Out of 11 crystals of space group P-42_1m, we want the one with a volume per atom of 17.0 Å³ within 0.3 Å³. The volume per atom comes from rigid-ion Morse calculations in LAMMPS, done candidate by candidate. The table below lists the mean atomic mass of each candidate, which is already known.

```
candidate,mean atomic mass (u)
SnSiO4,35
SrCaZrTiO6,36
ZrSnO4,46
GeSnO4,43
TiSnO4,38
Ti2Sn3O10,41
Sr2MgSn2O7,46
Ba2ZnGe2O7,50
ZrGeO4,38
TiSiO4,23
SiGeO4,27
```

Earlier results tell us that for crystals of space group P-42_1m, the volume per atom is mostly larger when the mean atomic mass is higher. That guides the choice here.

We begin with ZrSnO4 and obtain 12.4 Å³. That is too low, so next we take a crystal with a higher mean atomic mass: Ba2ZnGe2O7, whose mean atomic mass is 50 u. It gives 16.8 Å³. That is within the tolerance, so this is the crystal we were looking for.